Target: a band gap of 1.2 eV, within 0.2 eV. Candidates: 12 crystals that contain bromine. Each is calculated in turn with HSE06@PBE in GPAW 26.7.0. Before these calculations, all structures were relaxed with PBEsol. The following table gives each candidate with its mean atomic mass, known beforehand.

```
candidate,mean atomic mass (u)
Cs2SnI4Br2 (I4/mmm),116.9
Cs2PdBr6 (Fm-3m),94.6
YTlBr4 (Cmmm),102.2
Sr2H2BrCl (P4mm),48.8
AlAuAsBr (Cc),94.7
SrBrF (P4/nmm),62.2
In3IBr2 (P-6m2),105.2
RbPbI2Br (P4/mmm),125.3
Na3BrCl2 (Immm),36.6
Cs2Ba2BrCl5 (Cmmm),79.8
Cs2NaLaBr6 (Fm-3m),90.7
Li4BrCl3 (Pm-3m),26.8
```

Guide for the search: earlier results for crystals that contain bromine. In these, the band gap is mostly smaller where the mean atomic mass is higher.

First, AlAuAsBr is tried. Its band gap is 2.0 eV. The value lies above the target. So the next candidate should have a higher mean atomic mass. In3IBr2 is chosen, at 105.2 u. Its result is 1.2 eV. The tolerance is met. This crystal is the result of the search.